A search over crystals of four elements for a given effective electron mass

The task is to find, among 12 crystals of four elements, a crystal with an effective electron mass of 0.31 mₑ, within 0.02 mₑ. Candidates are calculated one after another with PBE in CP2K 2026.2. Structural relaxation was carried out beforehand, with r2SCAN. Earlier calculations give the minimum direct gap for each candidate, as shown below.

```
candidate,minimum direct gap (eV)
Si2GePbO8 (P3m1),1.337
YScAlN3 (Amm2),0.412
LaMgScO4 (I4mm),2.892
Hf2SnPbO6 (Amm2),2.495
Si2Ge3SnN8 (Pm),2.485
K3NaSe2O6 (P-3),4.710
SiGeSn2O8 (Pmmm),1.206
MgSiSnO5 (Amm2),2.682
Al2InAs2P (I-4m2),1.224
SiGeSnO6 (Cc),2.811
HfSi2GeO8 (P2),3.681
LuY2ScO6 (I-42m),1.725
```

For crystals of four elements, earlier results indicate that a larger minimum direct gap mostly goes with a larger effective electron mass, and the choice of candidates is guided by this.

We begin with MgSiSnO5, which gives 0.36 mₑ. Since the value lies above the target, Hf2SnPbO6 follows, with its smaller minimum direct gap of 2.495 eV. It yields 0.34 mₑ. The result exceeds the target. The next candidate therefore has a smaller minimum direct gap: Si2Ge3SnN8 (2.485 eV), which gives 0.32 mₑ. This crystal is therefore the one that was sought, and the search ends here.